Here the goal is a band gap of 0.95 eV, to within 0.20 eV, and the candidates are 10 crystals of three elements. Using HSE06@PBE in GPAW, we calculate them one at a time. The structures themselves were not relaxed in these calculations. That step had been done earlier with PBEsol.

Each candidate's mean atomic mass is known in advance, as the table shows:

| candidate | mean atomic mass (u) |
|---|---|
| Cs2PbSe3 (C2/m) | 118.32 |
| Li2HfO3 (C2/c) | 40.06 |
| ZnCd2S3 (P3m1) | 64.40 |
| Mg4Zn3O7 (C2/m) | 28.95 |
| ZrHfO4 (P2/c) | 55.62 |
| Rb2HgF4 (I4/mmm) | 63.93 |
| BSbO4 (I4_1/amd) | 32.76 |
| Zn3Te2S (P3m1) | 80.57 |
| CdSnS2 (R-3m) | 73.81 |
| Ga3AsP2 (I-4m2) | 57.67 |

Previous results give us a rule of thumb for crystals of three elements. When their mean atomic mass is higher, their band gap is mostly smaller, and this guides the choice.

The search begins with CdSnS2, giving 0.69 eV.

The result is below the target, so we turn to a crystal with a lower mean atomic mass, namely Rb2HgF4 (63.93 u), which gives 3.72 eV.

The value lies above the target. A crystal with a higher mean atomic mass should help, so ZnCd2S3 (64.40 u) is next, giving 2.22 eV.

So the search closes without a find. To reach the target of 0.95 eV, the guiding rule and the numbers gathered so far call for a mean atomic mass between 64.40 u and 73.81 u. None of the candidates left to try sits there, and the nearest value we saw was 0.69 eV, for CdSnS2.